To find which of 15 tin-doped crystals has a substitution energy within 0.20 eV of 5.00 eV, I calculated the candidates in turn with PET-OMAD-S, using UPET.

Earlier calculations give the change in volume per atom for each candidate, as follows:

| candidate | crystal structure | defect | change in volume (%) |
|---|---|---|---|
| Al2GaInN4 | R3m | Sn-doped, cell of 32 atoms | -0.1 |
| PtSi | Pnma | Sn-doped, cell of 32 atoms | 1.9 |
| PdSbS | P2_13 | Sn-doped, cell of 24 atoms | -0.4 |
| Ga3Sb2As | P3m1 | Sn-doped, +3% biaxial strain in the (0001) plane, cell of 24 atoms | 0.1 |
| Ti2O3 | R-3c | Sn-doped, cell of 40 atoms | 2.4 |
| MoN | P6_3/mmc | Sn-doped, cell of 32 atoms | 1.8 |
| SrAg2Si2 | I4/mmm | Sn-doped, cell of 25 atoms | 2.6 |
| B2SbAs | P-4m2 | Sn-doped, cell of 32 atoms | -0.1 |
| InP | Imm2 | Sn-doped, −1.2% biaxial strain in the (110) plane, cell of 32 atoms | 1.2 |
| TiAl10Mo | R-3 | Sn-doped, cell of 48 atoms | 1.1 |
| PbO2 | Pnma | Sn-doped, cell of 24 atoms | -1.6 |
| AlIn5N6 | P3m1 | Sn-doped, cell of 36 atoms | -0.1 |
| In3Sb2P | P3m1 | Sn-doped, cell of 24 atoms | 0.3 |
| Ga2InN3 | I-4m2 | Sn-doped, +2% biaxial strain in the (001) plane, cell of 30 atoms | 1.6 |
| PdPb2 | I4/mcm | Sn-doped, cell of 24 atoms | -0.6 |

I chose with one rule in mind: for tin-doped crystals, earlier results show the change in volume per atom and the substitution energy mostly rise together, so a larger change in volume per atom points to a higher substitution energy.

For Sn-doped Ga2InN3, my first calculation, I got 1.20 eV.

As the last result was too low, the search moved to a larger change in volume per atom and took Sn-doped Ti2O3 (2.4 %), giving 5.09 eV.

So this one fits, and I did not need to look further.